Which of 15 crystals of space group P3m1 that contain carbon has an elastic constant C33 of 357.1 GPa, within 10.0 GPa? Candidates are calculated one by one, using MACE-MPA-0 in MACE 0.3.16. Earlier calculations give the following values of formation energy for the candidates.

\begin{tabular}{lr}
\hline
candidate & formation energy (eV/atom) \\
\hline
Si20SnC3 & 0.2154 \\
Ti4W3MoC4N4 & -0.6218 \\
Ta2NbVC2 & -0.5625 \\
TaSi2C3 & -0.0450 \\
PtSiSnC & 0.0495 \\
TiTa3Nb4C4 & -0.5850 \\
Si5PbC6 & 0.1046 \\
Si5GeSnC5 & 0.1539 \\
Al5Ga5As2C6 & 0.2046 \\
V3Ge2Sn2C3 & 0.5096 \\
HfTiMo2CN3 & -0.6927 \\
Si3PbC4 & 0.2988 \\
Ti3Nb3C2N4 & -1.1743 \\
Ta2Si3C5 & -0.1005 \\
Si3Sn2C3 & 0.4847 \\
\hline
\end{tabular}

The selection draws on earlier results for crystals of space group P3m1 that contain carbon, in which a higher formation energy has mostly been accompanied by a lower elastic constant C33. We began with Si3Sn2C3, which gives 183.0 GPa. This is below the target, so a crystal with a lower formation energy was chosen next: Ta2Si3C5, whose formation energy is -0.1005 eV/atom. It gives 363.2 GPa. The result lies within tolerance of the target of 357.1 GPa, so the search closes with this crystal.